I want the band gap of AlN (P6_3/mmc) to come to 3.725 eV, within 0.001 eV, and I search for the thickness of a film with (10-10) faces that achieves this with GLLB-SC calculations in GPAW. Before these calculations, I relaxed the crystal structures with a different method, PBE. I can only run the calculations at 5.7, 8.6, 11.5 and 14.3 Å, so the answer must be picked from these settings.

At 8.6 Å, the first result is 3.736 eV. Too high, but from one point I do not know which way to move. A second run at 11.5 Å gives 3.725 eV. Close enough: the search finishes here, after two runs in total.